Searching crystals that contain indium for a wanted band gap

Which of 11 crystals that contain indium has a band gap of 0.89 eV, within 0.07 eV? To find out, we calculate the band gap with PBEsol in ABINIT, one candidate at a time. Before starting, it helps to look at the formation energy of the candidates, which earlier calculations have already provided.

| candidate | formation energy (eV/atom) |
|---|---|
| Ga2InBi2P (I-4m2) | 0.030 |
| In4SbP2N (Pmm2) | -0.012 |
| Al2Ga2InP5 (R3m) | -0.413 |
| GaInAs2 (P3m1) | -0.215 |
| Sc2AlIn3N6 (Pm) | -0.769 |
| Ga3InP4 (P-4m2) | -0.338 |
| AlIn2P3 (I-4m2) | -0.317 |
| Al4GaInN6 (Cm) | -1.068 |
| In2Cd (antifluorite) | 0.057 |
| Al2InP2N (Imm2) | -0.533 |
| RbHf2InO6 (P4/mmm) | -2.574 |

Among crystals that contain indium, earlier results show that the band gap is mostly smaller when the formation energy is higher. This guided which candidate we tried.

Our first choice is GaInAs2, with a calculated band gap of 0.00 eV.

We need to bring the value up, so the next crystal should have a lower formation energy. We pick Sc2AlIn3N6 (-0.769 eV/atom) and get 1.73 eV.

From a linear estimate based on the last two results, a formation energy of about -0.500 eV/atom should reach the target. The best match left is Al2InP2N, at -0.533 eV/atom, which gives 0.85 eV.

So this is the crystal that was sought, and the search ends at this point.